Screening crystals that contain nitrogen by band gap

The question is which of 11 crystals that contain nitrogen has a band gap of 2.70 eV, within 0.20 eV. The band gap is calculated with G0W0@PBE in VASP 6.6.1, one candidate at a time. These values rest on structures relaxed with PBE.

The mean atomic mass of each candidate is already known and is listed below.

| candidate | mean atomic mass (u) |
|---|---|
| Mg4SnN4 (P-43m) | 30 |
| ScAl2GaN4 (P4mm) | 28 |
| Sc2AlIn3N6 (P1) | 45 |
| AlIn3N4 (Cmmm) | 53 |
| AlB2N3 (Cm) | 15 |
| Sr3SbN (Pm-3m) | 80 |
| H4NF (P6_3mc) | 6 |
| ScAl2InN4 (Cmmm) | 34 |
| ZrSiN2O (Cc) | 33 |
| Si2N2O (Cmc2_1) | 20 |
| GaAl3N4 (P3m1) | 26 |

For crystals that contain nitrogen, earlier results show a smaller band gap mostly in those with a higher mean atomic mass. The search follows this. First candidate: Sr3SbN, giving 0.62 eV. The result is below the target, so I took AlIn3N4, with a lower mean atomic mass of 53 u. It gives 0.82 eV. Below the target. ScAl2InN4 has a lower mean atomic mass, 34 u, and gives 2.62 eV. This crystal is the one being sought, so the search ends after three runs.